**Search among crystals that contain nickel for a target formation energy**

This report tracks a search among 11 crystals that contain nickel for a formation energy of −0.4778 eV/atom within 0.0200 eV/atom, using MACE-MPA-0 in MACE, one candidate per run. The table lists the mean nearest-neighbour distance of each candidate as obtained in earlier calculations.

| candidate | structure | mean nearest-neighbour distance (Å) |
|---|---|---|
| CoNiRuSi6 | Imm2 | 2.344 |
| Ni2Pt2IrSi4 | P3m1 | 2.372 |
| Al6Ni3Ag | P-3m1 | 2.485 |
| LuNi2B2C | I4/mmm | 1.841 |
| Ni2PdPt | P4mm | 2.551 |
| NiPd2PtGe2 | P-4m2 | 2.459 |
| CoNi2Sn | F-43m | 2.563 |
| HfNiGe2 | Pmn2_1 | 2.477 |
| Co4NiSi10 | Immm | 2.317 |
| Al3Co3Ni2 | P4mm | 2.431 |
| Ni2SnBi | P-3m1 | 2.624 |

For crystals that contain nickel, earlier results link a larger mean nearest-neighbour distance mostly to a higher formation energy. The next candidate is chosen accordingly.

The first calculation, for LuNi2B2C, gives −0.5412 eV/atom. This is too low, so next is a crystal with a larger mean nearest-neighbour distance: CoNiRuSi6, with 2.344 Å. It gives −0.3984 eV/atom. Above target. The next candidate, Co4NiSi10, has a smaller mean nearest-neighbour distance of 2.317 Å and gives −0.4771 eV/atom. This crystal is therefore the one looked for. Search complete after three runs.